# Search for the biaxial strain in the (001) plane that gives NaSrIn3P4 (P-43m) a target density

The biaxial strain in the (001) plane is to be found at which NaSrIn3P4 (P-43m) has a density of 3.983 g/cm³, within 0.007 g/cm³. Calculations are done with PET-OMAD-S+D3(BJ) in UPET 0.3.1. The available settings are limited to 0, +1, +2 and +3 %.

A first run at +2 % gives 3.997 g/cm³. So far the result is too high. It is known that stretching a crystal usually lowers its density. The next setting was therefore +3 %, which gave 3.963 g/cm³. +2 % and +3 % are neighbouring settings. The target of 3.983 g/cm³ lies between their results, but neither is within the tolerance. The closest is +2 %, with 3.997 g/cm³. Linear interpolation between the two results puts the target at about +2.4 %.